### Screening crystals of three elements by bulk modulus

Which of 9 crystals of three elements has a bulk modulus of 158.2 GPa, within 6.0 GPa? We calculate the bulk modulus one candidate at a time with PET-OMat-S in UPET. For each candidate, the table gives the mean nearest-neighbour distance known from earlier calculations.

```
candidate  structure  mean nearest-neighbour distance (Å)
Nd2Zn3Tl3       Pmmm                                 3.16
Ta4P3C         Pm-3m                                 2.47
Sc3GaC         Pm-3m                                 2.43
Zr4HfN5         I4/m                                 2.27
Ta8Ni3Pt        I4/m                                 2.56
Cr6InSi         Pm-3                                 2.21
CoNi5Cu2          Pm                                 2.46
La6AlPb       P4/mmm                                 3.52
Cr3Fe3Pb2      P-6m2                                 2.47
```

Among crystals of three elements, a larger mean nearest-neighbour distance mostly goes with a lower bulk modulus, according to earlier results. This guides our choice of candidates. A first calculation for La6AlPb yields 38.1 GPa. We need a smaller mean nearest-neighbour distance and take Ta8Ni3Pt, with 2.56 Å. It returns 212.3 GPa. Since the value is too high, we choose Nd2Zn3Tl3, with a larger mean nearest-neighbour distance of 3.16 Å, and obtain 49.9 GPa. We now compare the remaining candidates with the range that the search rule and the results define: a mean nearest-neighbour distance between 2.56 Å and 3.16 Å. None of them lies inside it, and the search closes here. The nearest value so far is 212.3 GPa, for Ta8Ni3Pt.